Determination of the biaxial strain in the (010) plane that yields a prescribed strain normal to the plane in Al2NiPt (P2_1)

Calculations with SCAN in VASP are used to find the biaxial strain in the (010) plane for which Al2NiPt (P2_1) attains a strain normal to the plane of 0.56 %, to within 0.10 %. The settings considered here are restricted to -1.6, -0.8, +0.8 and +1.6 %.

An initial run is made at −1.6 % and results in 1.30 %. It is known that a crystal that is stretched in a plane usually gets thinner across it. With the current value too high, the calculation was therefore repeated at −0.8 %, which yielded 0.63 %. The target is thus reached within the tolerance, and the search was completed after two runs.